### Adjusting biaxial strain in the (0001) plane to reach a target mean nearest-neighbour distance in Mg4Te3Se (P3m1)

This search looks for the biaxial strain in the (0001) plane that brings the mean nearest-neighbour distance of Mg4Te3Se (P3m1) to 2.7313 Å within 0.0010 Å. All runs use PBE in VASP 6.6.1. Runs are possible only at the following settings: -1, -0.5, 0, +0.5 and +1 %.

The search begins at 0 %, which gives 2.7270 Å. The value so far is too low. Because stretching a crystal usually moves its atoms apart, the next run uses +0.5 %, which gives 2.7318 Å.

With this result inside the tolerance, no further runs are needed. An interpolation between the runs gives about +0.448 % for exactly 2.7313 Å.